**Screening crystals of space group I-4 for a target band gap**

For 12 crystals of space group I-4, the band gap is computed candidate by candidate with WC in SIESTA 5.4.2 until one reaches 3.305 eV within 0.100 eV.

Earlier calculations give the volume per atom of each candidate:

```
candidate    volume per atom (Å³)
Zr2HfTiO8                   10.91
ZnCdSn2Sb4                  33.35
MgCdSi2As4                  23.99
AlGaAg2S4                   21.01
LiGePO4                     13.53
Cd2GePbAs4                  27.72
Cu2ZnSnS4                   19.76
AlGaCu2S4                   18.53
BaLiAgGeSe4                 25.79
La8Sn5Pb                    32.82
Zn2SiSnAs4                  23.55
AlGaAu2S4                   21.03
```

Among crystals of space group I-4, previous calculations indicate that those with a larger volume per atom mostly have a smaller band gap, which is used to select the next candidate.

For Cd2GePbAs4, the first candidate, the calculated band gap is 0.000 eV.

The value falls short of the target. LiGePO4, whose volume per atom is smaller at 13.53 Å³, is calculated next. It gives 3.021 eV.

Linear estimate: volume per atom of about 12.20 Å³. Among the remaining candidates, Zr2HfTiO8 (10.91 Å³) is nearest and yields 3.327 eV.

This crystal meets the criterion. The search ends after three runs.